**Tuning the maximum zone-centre phonon frequency without LO shift of SiGe (P3m1) by biaxial strain in the (0001) plane**

For SiGe (P3m1) I looked for the biaxial strain in the (0001) plane that gives a maximum zone-centre phonon frequency without LO shift of 493.89 cm⁻¹, accepting a deviation of up to 0.70 cm⁻¹. The calculations were done with Tersoff in LAMMPS 22 Jul 2025. The settings open to me are 0, +1, +2 and +3 %. Nothing in between can be run.

At 0 % the result is 504.03 cm⁻¹. The first run was at the end of the setting range, and its value was too high. With only one direction left, I moved to +2 %, which gave 494.05 cm⁻¹. This value is acceptable, and I stopped the search.